The task is to find the share of Br replaced by Cl at which AgBr (zinc blende) has a density of 4.8 g/cm³, to within 0.1 g/cm³. Each run uses r2SCAN in VASP 6.6.1. Runs can only be done at 0, 25, 50, 75 and 100 %. Nothing in between is available.

The first run, at 25 %, gives 5.0 g/cm³.

With the value too high and no trend from one run, the next calculation at 75 % gives 4.6 g/cm³.

The linear estimate from the last two runs puts the target near 50 %. We run at 50 %, the closest setting, and obtain 4.8 g/cm³.

That is close enough to the target of 4.8 g/cm³, so the search stops here after three runs.

All runs from this section appear below in the order of calculation.

```
share replaced (%)  density (g/cm³)
25                              5.0
75                              4.6
50                              4.8
```